**How I found the biaxial strain in the (100) plane for a chosen minimum direct gap in LaNbSi2O8 (I-4m2)**

I wanted to find the biaxial strain in the (100) plane at which LaNbSi2O8 (I-4m2) has a minimum direct gap of 2.15 eV, give or take 0.01 eV, and used PBE in SIESTA to get there. For the structures I used PBEsol relaxations done in advance, with a different method from the one used here. Keep in mind that I can only compute at 0, +0.8, +1.6 and +2.4 %.

At 0 % the first calculation gives 2.41 eV. With the first run placed at one end of the range of settings and its result too high, all remaining candidates lie on a single side. Among them, +0.8 % comes next, and it gives 2.35 eV. Right direction, not far enough. Going on to +2.4 % gives 2.15 eV. That meets the target within the tolerance, after three runs.